### Adjusting the share of Al replaced by Ge to obtain the required maximum zone-centre vibration frequency in AlNi (CsCl type)

The aim is to find the share of Al replaced by Ge at which the maximum zone-centre vibration frequency of AlNi (CsCl type) reaches 287.9 cm⁻¹, to within 7.0 cm⁻¹. This is answered with HSE06 calculations in the unnamed plane-wave code. Only the settings 0, 25, 50, 75 and 100 % are available for these runs.

The first run, at 100 %, gives 210.2 cm⁻¹. The first run was made at one end of the range of settings, and its value came out too low. Only settings on one side of it therefore remain, so 50 % was run next, giving 319.2 cm⁻¹. The last two points, joined by a straight line, meet the target at around 64 %. Taking the nearest available setting, 75 %, the result is 288.0 cm⁻¹. This falls within tolerance, so the search is complete after three runs.